This section finds the pressure that gives AlP (zinc blende) a band gap of 1.36 eV. The tolerance is 0.01 eV. WC calculations in SIESTA 5.4.2 are used. Calculations can be done at 0, 1.5, 3 and 6 GPa only.

The first run, at 0 GPa, gives 1.44 eV.

The search started at an end of the range. That result is too high. The remaining settings all lie on one side. We run 3 GPa next and obtain 1.38 eV.

We go further in the same direction, to 6 GPa. The result is 1.33 eV.

The results for 3 GPa and 6 GPa lie on either side of 1.36 eV. The two settings are neighbours, and both results miss the tolerance. 3 GPa is the closest, with 1.38 eV. A straight line between the results reaches the target at roughly 4.2 GPa.